# Finding the strain along [110] under uniaxial stress that gives PtW (P4/mmm) a chosen Fermi velocity

Our goal is a Fermi velocity of 4.631 ×10⁵ m/s for PtW (P4/mmm), within 0.006 ×10⁵ m/s, and the setting we can change is the strain along [110] under uniaxial stress. We find it by running optB88-vdW calculations in CP2K 2026.2. We cannot choose any setting we like here. The only ones we can run are -4.5, -3, -1.5 and 0 %.

The first run, at 0 %, gives 4.560 ×10⁵ m/s. With -1.5 %, the next run gives 4.594 ×10⁵ m/s. We chose this setting because the first run, made at one end of the range, gave a value that was too low, which leaves only the settings on one side.

A linear estimate from the last two runs puts the target at about -3.1 %. The nearest setting we can use is -3 %, which gives 4.631 ×10⁵ m/s. We have reached 4.631 ×10⁵ m/s within the tolerance, and the search ends here.